# Search over strain along [001] under uniaxial stress for a set Fermi velocity in NiCuHg2 (P4/mmm)

This search looks for the strain along [001] under uniaxial stress giving NiCuHg2 (P4/mmm) a Fermi velocity of 6.523 ×10⁵ m/s, with a tolerance of 0.005 ×10⁵ m/s. Each run is a PBE calculation in Quantum ESPRESSO. Runs can only be done at -1.6, -0.8, 0, +0.8 and +1.6 %. Nothing in between is available.

Starting at -1.6 %, the result is 6.559 ×10⁵ m/s.

As the opening run used the end-most setting and the result was too high, the search can only go one way from here. 0 % gave 6.523 ×10⁵ m/s. Inside the tolerance, so no further runs are needed. Two runs in all.